Determination of the strain along [11-20] under uniaxial stress that gives Si3Ge5 (P3m1) a prescribed uniaxial stress

The uniaxial stress of Si3Ge5 (P3m1) depends on the strain along [11-20] under uniaxial stress. The setting at which it reaches −1.1 GPa, within 0.1 GPa, is located here by calculations with GFN1-xTB in tblite 0.8.0. The available settings are restricted to -1, -0.5, +0.5 and +1 %, and no intermediate values can be computed.

The search begins at −0.5 %, where the value obtained is −0.5 GPa.

At this stage the result is too high. It is known that more stretching needs more tensile stress, and the search therefore moves to −1 %, where the value is −1.1 GPa.

It agrees with the target of −1.1 GPa within the tolerance, which concludes the search.